For WMoS4 (single layer), we want the strain along the line at right angles to a shortest lattice vector under uniaxial stress at which its minimum optical phonon frequency equals 130.6 cm⁻¹ within 0.7 cm⁻¹. Runs with PBEsol in VASP settle this. Only the settings 0, +1.5, +3 and +6 % were available for the calculations.

We start at 0 %, which gives 145.1 cm⁻¹. Because the starting setting was already at the edge of the range, a result that is too high leaves the search with only one direction to move in. Trying +3 % next gives 138.0 cm⁻¹.

From the last two runs, a linear estimate gives about +6.1 %. We take the nearest available setting, +6 %, and obtain 130.6 cm⁻¹. That is close enough to the target of 130.6 cm⁻¹, and the search stops after three runs.